I searched for the thickness of a film with (110) faces that gives AlP (zinc blende) a minimum direct gap of 1.32 eV, accepting a deviation of 0.04 eV. All runs used WC with SIESTA. Structural relaxation was carried out separately, with PBE, prior to these calculations. No settings other than 5.8, 9.7, 13.6 and 17.5 Å can be used for the runs.

At 9.7 Å, the calculation gives 1.22 eV. Too low, but with only one run the direction is unknown. A run at 5.8 Å gave 0.48 eV. That moved away from the target. Going in the opposite direction, to 17.5 Å, gave 1.46 eV. The target lies between the results at 9.7 Å and 17.5 Å, so the next run was at 13.6 Å, between the two. It gave 1.32 eV. That is close enough to the target of 1.32 eV, and the search concludes after four runs.